This section looks for a longitudinal speed of sound of 3.23 km/s, within 0.09 km/s, among 11 crystals that contain selenium. We compute the longitudinal speed of sound of each candidate separately, with r2SCAN+D3(BJ)-ATM in the unnamed plane-wave code. The volume per atom of each candidate is known from earlier calculations. The values are listed below.

| candidate | structure | volume per atom (Å³) |
|---|---|---|
| RuSe2 | Pa-3 | 17.6 |
| Mg3Zn2CdSe3S3 | P31m | 23.4 |
| InSe | rock salt | 24.8 |
| MgCdSeS | P3m1 | 25.4 |
| BaAg2GeSe4 | I222 | 26.5 |
| BaLiAgGeSe4 | I-4 | 25.8 |
| In2SeS | Pmn2_1 | 25.5 |
| Mg3ZnCd2Se3S3 | P31m | 24.4 |
| Mg2SeS | P-4m2 | 24.1 |
| MgZnSeS | P3m1 | 22.5 |
| BaLi2GeSe4 | I-42m | 25.4 |

The choice follows a trend seen in earlier results for crystals that contain selenium. Those with a larger volume per atom mostly have a lower longitudinal speed of sound.

First comes InSe. Its result is 3.54 km/s. The value exceeds the target. A larger volume per atom is called for. In2SeS has 25.5 Å³ and gives 3.19 km/s. In2SeS gives 3.19 km/s, which meets the target of 3.23 km/s.